**Finding the pressure that gives NbCo2 (P6_3/mmc) the wanted density of states near the Fermi level**

I am searching for the pressure that brings the density of states near the Fermi level of NbCo2 (P6_3/mmc) to 1.441 states/eV per atom, within 0.006 states/eV per atom. Each run is an LDA calculation in GPAW 26.7.0. All geometries come from an earlier relaxation with r2SCAN. I can only run the calculations at 0, 5, 10 and 20 GPa.

First setting tried: 0 GPa. Result: 1.510 states/eV per atom.

My starting point was already at the end of the range, and the result there was too high. That leaves only one direction to go, so the next run was 5 GPa, which gave 1.473 states/eV per atom.

A straight line through the last two runs reaches the target at about 9.3 GPa. The nearest setting available is 10 GPa, which gives 1.439 states/eV per atom.

This is within tolerance, so the search ends after three runs.